The aim is to find, among 9 crystals of space group I4/mmm that contain platinum, a crystal with a density of states near the Fermi level of 0.90 states/eV per atom, accepted within 0.03 states/eV per atom. Each candidate is calculated separately with PBE, using VASP 6.6.1. Earlier calculations provide the volume per atom for every candidate, as shown in the following table.

| candidate | volume per atom (Å³) |
|---|---|
| Co2PdPt | 13.4 |
| Ag2Pt | 16.9 |
| Au2Pt | 17.1 |
| YPt2Sb2 | 23.2 |
| Cu2Pt | 13.2 |
| Pt3W | 15.5 |
| FeCo2Pt2 | 13.1 |
| FePt2 | 14.5 |
| Mn2Co3Pt2 | 12.3 |

For crystals of space group I4/mmm that contain platinum, earlier results indicate that the density of states near the Fermi level is mostly lower where the volume per atom is larger. The search uses this to decide which candidate to try.

1. Starting with Mn2Co3Pt2, the calculated density of states near the Fermi level is 1.28 states/eV per atom.
2. Because the value is too high, the search turns to Pt3W, which has a larger volume per atom (15.5 Å³). The calculation gives 0.72 states/eV per atom.
3. From the last two points, a straight line predicts a volume per atom of roughly 14.5 Å³. The nearest remaining crystal is FePt2, with 14.5 Å³. It yields 0.71 states/eV per atom.
4. The calculation for FePt2 did not follow the rule of thumb and moved away from the target. This means the volume per atom does not account for everything, and further candidates are tried. Because the value is too low, the search turns to FeCo2Pt2, which has a smaller volume per atom (13.1 Å³). The calculation gives 0.91 states/eV per atom.

This crystal is the one that was looked for, so the search ends here.